A wanted maximum zone-centre phonon frequency without LO shift among crystals that contain magnesium

Question: which of 11 crystals that contain magnesium reaches a maximum zone-centre phonon frequency without LO shift of 551 cm⁻¹, within 20 cm⁻¹? I answer it one calculation at a time, with PBEsol in the unnamed code.

Each candidate's bulk modulus, taken from earlier calculations, is shown below.

```
candidate	bulk modulus (GPa)
Mg2AlAuTe4 (I-42m)	44.8
MgZn4O5 (I-4m2)	139.3
MgCdGe2P4 (I-4)	71.0
La2MgSiO6 (R-3)	176.2
Mg2Hg2TeSe3 (R3m)	45.3
Mg4CdSe2S3 (R3m)	53.9
Mg2Sb3AsO12 (Cmm2)	177.3
LiMgBi (P4/nmm)	37.2
CaMg2ZnCd2O6 (Cm)	107.7
Mg3Hg3Te4Se2 (P3m1)	41.3
Mg2ZnCd2Te5 (R3m)	40.2
```

I rely on a trend seen in earlier results for crystals that contain magnesium: a higher bulk modulus usually means a higher maximum zone-centre phonon frequency without LO shift.

First candidate: Mg2ZnCd2Te5. Result: 276 cm⁻¹. Below target. The next choice is CaMg2ZnCd2O6, with a higher bulk modulus of 107.7 GPa, giving 576 cm⁻¹. The result is above the target, so the next pick has a lower bulk modulus. That is MgCdGe2P4, with 71.0 GPa, and it gives 379 cm⁻¹. The search did not find the crystal. I expect its bulk modulus to be between 71.0 GPa and 107.7 GPa, given the results so far and the rule that guided the search. No untried candidate lies in that window. The nearest was CaMg2ZnCd2O6, at 576 cm⁻¹.